Calculations with LDA in the unnamed plane-wave code are used to answer one question: at which share of S replaced by Se does PbSnS2 (Pmm2) reach a density of 7.350 g/cm³, within 0.040 g/cm³? The available settings are limited to 0, 25, 50, 75 and 100 %. Other settings cannot be computed.

The search begins at 25 %, and this run gives 6.914 g/cm³. This falls short of the target. A single run cannot tell us which way to move, so we add a run at 0 %. It gives 6.697 g/cm³.

From the last two points, a straight line predicts the target at roughly 75 %. At 75 %, the nearest available setting, we get 7.343 g/cm³. That value is near enough to the target, so we stop after three runs.